Target: a volume per atom of 14.295 Å³ for Si2GeO6 (C222), within 0.010 Å³. The setting varied is biaxial strain in the (001) plane, and each run uses LDA in VASP 6.6.1. No settings other than -1, -0.5, 0, +0.5 and +1 % are available for calculation.

The first run, at 0 %, gives 14.403 Å³. So far the value is too high. It is known that stretching a crystal usually gives it more volume. Accordingly, −0.5 % is tried next and gives 14.349 Å³.

The straight line through the two most recent runs meets the target at about −1.00 %. At −1 %, the nearest setting, the result is 14.292 Å³. The result is close enough to the target, and no further runs are needed.